The aim is to find, among 11 crystals of space group C2/m, a crystal with a volume per atom of 17.5 Å³, allowing 0.9 Å³. Calculations with LDA in VASP are done for one candidate after another. Each candidate's mean atomic mass, known beforehand, appears in the table below.

| candidate | mean atomic mass (u) |
|---|---|
| Bi | 209.0 |
| InSe | 96.9 |
| Li3Ti2O4 | 20.1 |
| Ga2O3 | 37.5 |
| Si | 28.1 |
| LiHF2 | 11.5 |
| Si3Sn | 50.7 |
| TaSb2 | 141.5 |
| MgF2 | 20.8 |
| CrBr2 | 70.6 |
| Te | 127.6 |

Earlier results for crystals of space group C2/m show that those with a higher mean atomic mass mostly have a larger volume per atom. This trend guides the choice among the candidates. Starting with TaSb2, we obtain a volume per atom of 21.8 Å³. As the value is too high, the next candidate should have a lower mean atomic mass. For Te, with 127.6 u, the calculation gives 30.6 Å³. The value for Te went away from the target rather than toward it. Clearly the mean atomic mass is not the whole story, and the search continues. Being above the target, this result leads us to MgF2, which has a lower mean atomic mass of 20.8 u. The calculation returns 17.1 Å³. Since this result falls within the tolerance, this is the crystal that was sought, found after three runs.